### The biaxial strain in the (001) plane at which NiSi2 (fluorite) reaches a target Fermi velocity

For NiSi2 (fluorite), we search for the biaxial strain in the (001) plane that gives a Fermi velocity of 6.577 ×10⁵ m/s within 0.008 ×10⁵ m/s. The calculations use PBEsol in VASP. Only the settings -1.5, -0.75, 0, +0.75 and +1.5 % are open to calculation.

At 0 %, the first run yields 6.641 ×10⁵ m/s. The result exceeds the target, but one run alone does not indicate the direction. A second run at -0.75 % gives 6.576 ×10⁵ m/s. The result meets the target within the tolerance, and the search stops after two runs.